We search 9 crystals of space group Cc for one with a Debye temperature of 253 K within 9 K, calculating the Debye temperature with r2SCAN in the unnamed code for one candidate at a time.

For each candidate, the volume per atom is known from earlier calculations and appears in the table below.

```
candidate	volume per atom (Å³)
Ag2HgSnTe3S	31.46
Sc4Ga2Ge3O15	12.13
InCuSeS	22.82
CdSnAsP	26.89
NaH3SeO5	11.52
ZnSnAsP	23.90
NaH3SO5	10.65
MgAg2SnTe3S	30.89
CdAg2SnTe3S	31.35
```

We rely on earlier results for crystals of space group Cc, in which a larger volume per atom mostly accompanies a lower Debye temperature, to select among the candidates.

We start with NaH3SeO5, whose Debye temperature comes out at 318 K.

This is too high, so we turn to a crystal with a larger volume per atom: Sc4Ga2Ge3O15, with 12.13 Å³, gives 563 K.

With Sc4Ga2Ge3O15, the result moves the wrong way, against the rule of thumb. This means volume per atom does not account for everything, and we go on with the search. Since the result is too high, the next candidate has a larger volume per atom. For Ag2HgSnTe3S (31.46 Å³), we obtain 152 K.

A linear estimate from the last two points suggests a volume per atom near 26.71 Å³. The closest remaining candidate is CdSnAsP, at 26.89 Å³, giving 260 K.

This crystal is the one sought, and the search ends.